In this exercise, the biaxial strain in the (010) plane is varied until the minimum direct gap of Bi2Se3 (Pnma) lies within 0.007 eV of 0.846 eV. The minimum direct gap is calculated with PBE+D3(BJ) in GPAW 26.7.0. For this exercise, the available settings are limited to -2.4, -1.6, -0.8 and 0 %.

The first run, at 0 %, gives 0.913 eV.

Since the starting setting was an extreme one and its result came out too high, the search can only move in one direction. Trying −1.6 % gives 0.846 eV.

With this, the result is within the tolerance and we stop after two runs.